# Finding the pressure that sets the lattice parameter a of ZrTi3Si4 (Pmm2)

The target is a lattice parameter a of 3.62 Å for ZrTi3Si4 (Pmm2), with a tolerance of 0.01 Å. The pressure is varied, and each setting is calculated with PBE in VASP. Only the values 0, 5, 10 and 15 GPa can be sampled in the calculations.

We start at 0 GPa. The result is 3.68 Å. The last value was too high. It is known that pressure usually shortens the lattice parameters. This points to 10 GPa as the next setting. The run gave 3.64 Å. From a straight line through the last two points, the target lies at about 15.0 GPa. The run at 15 GPa gives 3.62 Å. This value is close enough to the target. The search is complete after three runs.